The aim here is to identify, among 8 crystals of space group C2/m that contain aluminium, a crystal whose shear modulus equals 85.33 GPa within 5.00 GPa. Candidates are calculated one after another with PET-OMAD-S in UPET 0.3.1.

The volume per atom of each candidate is known from earlier calculations and is listed below.

| candidate | volume per atom (Å³) |
|---|---|
| Li4AlAgSn2 | 19.0 |
| Na4AlAgSn2 | 26.0 |
| Sc4AlInN6 | 10.9 |
| TiTaAl6 | 15.6 |
| K4AlAgSn2 | 34.3 |
| Sc3AlGa2N6 | 10.1 |
| Sc2Al2InN5 | 10.3 |
| Nb3Al8 | 15.9 |

Previous results for crystals of space group C2/m that contain aluminium indicate that the shear modulus is mostly lower where the volume per atom is larger. This relation informs the selection. Sc2Al2InN5 is calculated first and gives 141.00 GPa. The result lies above the target. A candidate with a larger volume per atom is therefore selected, namely Li4AlAgSn2, at 19.0 Å³, and its calculation yields 17.39 GPa. Drawing a straight line through the two most recent results, the target corresponds to a volume per atom of approximately 14.2 Å³. The closest remaining candidate is TiTaAl6, at 15.6 Å³, which gives 86.35 GPa. Accordingly, this is the crystal that was looked for, and no further candidates need be examined.